We seek the strain along [111] under uniaxial stress for which the calculated density of MnSi (P2_13) equals 6.14 g/cm³ within 0.01 g/cm³. All runs use PBEsol in VASP 6.6.1. For this question, the available settings are -0.8, 0, +0.8 and +1.6 % only.

A first calculation at −0.8 % gives 6.20 g/cm³.
So far the value is too high. It is known that stretching a crystal usually lowers its density. The search therefore moves to +0.8 %, with the result 6.14 g/cm³.
The result lies within the tolerance of the target value, and the search stops after two runs.